### Searching among crystals of two elements for a particular effective hole mass

Which of 9 crystals of two elements has an effective hole mass of 0.649 mₑ, within 0.040 mₑ? I calculated the effective hole mass with LDA in GPAW, one candidate at a time. All structures were first relaxed with HSE06, and the calculations start from those. For each candidate, the minimum direct gap is known from earlier calculations. Here are the values.

| candidate | structure | minimum direct gap (eV) |
|---|---|---|
| BeSe | NiAs type | 2.9 |
| BeO | P4_2/mnm | 7.2 |
| AlN | rock salt | 5.9 |
| SiC | zinc blende | 4.6 |
| ZnTe | wurtzite | 1.0 |
| SiO2 | I-42d | 6.7 |
| BeSe | zinc blende | 4.1 |
| Sn2Te5 | C2/m | 0.6 |
| SiC | P6_3mc | 3.3 |

Earlier results offer a useful hint for crystals of two elements. Those with a larger minimum direct gap mostly also have a larger effective hole mass, so I chose with that in mind.

I began with BeSe (zinc blende) and got 0.340 mₑ. Falling short of the target, I turned to a crystal with a larger minimum direct gap, SiC (zinc blende) at 4.6 eV. It gives 0.513 mₑ. The value is too low, so the next candidate has a larger minimum direct gap: AlN, at 5.9 eV, giving 0.610 mₑ. This crystal fits the target of 0.649 mₑ, and I stopped there after three runs.